Biaxial strain in the (001) plane and the density of AlGa3O6 (Cm)

At which biaxial strain in the (001) plane does the density of AlGa3O6 (Cm) reach 4.995 g/cm³, within 0.010 g/cm³? Calculations with GFN1-xTB in tblite 0.8.0 answer this. Only the settings 0, +1, +2 and +3 % are available for runs.

We start at +3 %. The result is 4.772 g/cm³. A value that is too low calls for a change of setting. Since stretching a crystal usually lowers its density, the change went toward +1 %. This gave 4.916 g/cm³. A linear estimate from the last two runs points to about -0.1 %. We run the closest setting, 0 %, and get 4.989 g/cm³. The value falls within the tolerance. The search took three runs in all.